# Finding the strain along [100] under uniaxial stress that gives EuGd2O3 (Imm2) its wanted density

This search asks at which strain along [100] under uniaxial stress EuGd2O3 (Imm2) reaches a density of 7.122 g/cm³, within 0.006 g/cm³. The unnamed code with PBE supplies the values. Only the settings 0, +1.5, +3 and +4.5 % are available for a run, and the search stays within them.

The search begins at 0 %, which gives 7.168 g/cm³. So far the value is too high. We know that stretching a crystal usually lowers its density. This points to +3 % as the next setting, and it yields 7.087 g/cm³. A linear estimate from the last two runs puts the target near +1.7 %. We run the nearest available setting, +1.5 %, and obtain 7.126 g/cm³. That is close enough to the target of 7.122 g/cm³, and the search ends here.